### Search among crystals that contain molybdenum for a set transverse speed of sound

This entry records a search among 12 crystals that contain molybdenum for one with a transverse speed of sound of 2.571 km/s, within 0.070 km/s. Candidates are calculated one after another with PET-OMat-S, using UPET 0.3.1.

The candidates and their volume per atom, taken from earlier calculations, are shown below.

```
candidate   structure  volume per atom (Å³)
NiMoSi2        Pmn2_1                  12.8
AgIrWMo          Pmm2                  15.6
RuMo           P4/mmm                  14.8
TiTaW5Mo          R3m                  16.3
VNi4Mo           Pmmm                  11.9
W2Mo4Si3           C2                  18.0
Rb4MoSeS3         R3m                  35.4
Ta3MoC4         Pm-3m                  11.0
TiCr2Mo       Heusler                  13.7
MnMoP2          P-3m1                  13.6
Li12MoTeN8      P-4m2                  10.1
SrMoGeO6         P312                  13.8
```

For crystals that contain molybdenum, previous results suggest that the transverse speed of sound is mostly lower when the volume per atom is larger, and the candidates are chosen with this in mind.

Rb4MoSeS3 is tried first and gives 1.462 km/s. Too low, so W2Mo4Si3 is chosen next for its smaller volume per atom of 18.0 Å³. Its result is 2.176 km/s. Since this lies below the target, the next candidate is RuMo, with a smaller volume per atom of 14.8 Å³. It gives 3.054 km/s. On a linear estimate, the target corresponds to a volume per atom near 16.6 Å³. Among the remaining crystals TiTaW5Mo is closest, at 16.3 Å³, and its result is 2.301 km/s. As the result is too low, the search moves to a smaller volume per atom, choosing AgIrWMo (15.6 Å³). This gives 2.549 km/s. The target is met by AgIrWMo, at 2.549 km/s, after five runs.